Using VASP 6.6.1 with LDA, we calculate the defect formation energy of 12 silicon vacancies, one at a time, until one reaches 2.68 eV within 0.30 eV. Earlier calculations provide the following outward shifts of the neighbours for the candidates.

```
candidate,crystal structure,defect,mean outward shift of neighbours (Å)
ZrSi5N8,I-4,"Si vacancy (site 2 of 2), cell of 27 atoms",0.64
Si9Ge3N16,P1,"Si vacancy (site 8 of 9), cell of 27 atoms",0.48
CoSi2,fluorite,"Si vacancy, cell of 23 atoms",0.00
NbPt2Si3,Pmc2_1,"Si vacancy (next to 2 Nb, 4 Pt and 2 Si), cell of 23 atoms",0.01
Ta5Si3,I4/mcm,"Si vacancy (10-fold site), cell of 31 atoms",-0.02
Si2GeSn,Pmm2,"Si vacancy (next to 2 Si and 2 Sn), +2% biaxial strain in the (001) plane, cell of 31 atoms",-0.26
Si3SnO8,Cmmm,"Si vacancy (site 1 of 2), cell of 23 atoms",0.14
CoNi3Si8,Pmmm,"Si vacancy (next to 1 Co and 3 Ni), cell of 23 atoms",0.03
TiCoNi2Si2,Pmc2_1,"Si vacancy (next to 1 Co, 4 Ni and 4 Ti), cell of 23 atoms",-0.13
HfTi2WSi8,Pm,"Si vacancy (site 3 of 8), cell of 23 atoms",-0.04
Hf2Si,I4/mcm,"Si vacancy, cell of 23 atoms",-0.01
MnCo2Si,Heusler,"Si vacancy, cell of 31 atoms",0.01
```

Among silicon vacancies, a larger outward shift of the neighbours has mostly gone with a higher defect formation energy in earlier results. We use this to pick candidates.

The first result, for the Si vacancy in Si2GeSn, is 2.26 eV.

Since the value falls short, we try the Si vacancy in TiCoNi2Si2, whose outward shift of the neighbours is larger at -0.13 Å. It gives 2.68 eV.

With this result the crystal meets the target of 2.68 eV, and we stop after two runs.